The search covers 10 crystals that contain copper for a bulk modulus of 134 GPa ± 5 GPa. Each candidate is calculated separately with PET-OMat-S in UPET.

The table lists the formation energy of every candidate, taken from earlier calculations.

\begin{tabular}{lrr}
\hline
candidate & structure & formation energy (eV/atom) \\
\hline
Mg2GaCuSe4 & I-42m & -0.84 \\
Ni7CuC2 & P4/mmm & 0.22 \\
Ni8Cu2Ag2SnSb3 & I4/mmm & -0.05 \\
SrCu2S2 & I4/mmm & -0.91 \\
CoCu2PbSe4 & I-42m & -0.20 \\
CuPd2Sn & P3m1 & 0.00 \\
Mg2Cu2SnSb & Pmn2\_1 & -0.22 \\
Co3Ni2CuRh2 & Fmm2 & 0.08 \\
CuPdSn & I4/mmm & -0.27 \\
Al2CoCu7 & Pm & -0.01 \\
\hline
\end{tabular}

The choice is guided by earlier results for crystals that contain copper: where the formation energy is higher, the bulk modulus is mostly higher as well. Candidate one, Ni7CuC2, yields 200 GPa. The result is above target. Next is CuPdSn, with a lower formation energy of -0.27 eV/atom, giving 103 GPa. Linear estimate: formation energy near -0.11 eV/atom. The nearest remaining candidate, Ni8Cu2Ag2SnSb3 at -0.05 eV/atom, gives 135 GPa. The target is met within the tolerance, and this crystal ends the search.